# Finding a crystal with the wanted lattice parameter b among crystals of space group P2/m that contain sulfur

We look for a crystal with a lattice parameter b of 4.0152 Å, give or take 0.0400 Å, among 13 crystals of space group P2/m that contain sulfur. The lattice parameter b is computed for one candidate after another, with PBEsol in GPAW.

We already have the mean atomic mass for all candidates, as listed below.

```
candidate	mean atomic mass (u)
Ge4Te2SeS	82.09
CrReS4	61.07
Cd3SeS2	80.05
MgInS2I	66.03
Ge6SeS5	56.25
LiNiSe2S2	47.95
Nb4MnC2S4	52.62
MgPb7S8	108.20
Pb4Te2SeS	149.38
Pb8Se5S3	134.29
Sn4Te2SeS	105.13
CoAsS	55.30
Cd4Te2SeS	101.98
```

Among crystals of space group P2/m that contain sulfur, a higher mean atomic mass has mostly gone with a larger lattice parameter b in earlier results. We use that to guide the choice.

1. The search begins with Pb4Te2SeS. Its lattice parameter b is 4.3921 Å.
2. Being too high, this points towards a lower mean atomic mass. The candidate MgPb7S8, with a mean atomic mass of 108.20 u, gives 4.1067 Å.
3. A linear estimate based on the last two results gives a mean atomic mass of roughly 95.00 u. Among those left, Cd4Te2SeS is closest at 101.98 u. Its result is 4.0343 Å.

This crystal meets the requirement, which finishes the search after three runs.